My question here is simple: what pressure brings the minimum direct gap of BAs (zinc blende) to 3.34 eV, give or take 0.01 eV? To find out, I ran PBEsol calculations in Quantum ESPRESSO. Only the following settings could be computed: 0, 2.5, 5, 7.5 and 10 GPa.

The first calculation, at 0 GPa, comes out at 3.26 eV. Because I had started at an extreme setting and fallen short, there was only one direction left to go. I moved to 5 GPa and obtained 3.30 eV. By a straight line through the last two points, the target should lie around 10.0 GPa. At 10 GPa, the nearest setting, the result is 3.34 eV. That result lies within the tolerance, so three runs were all it took.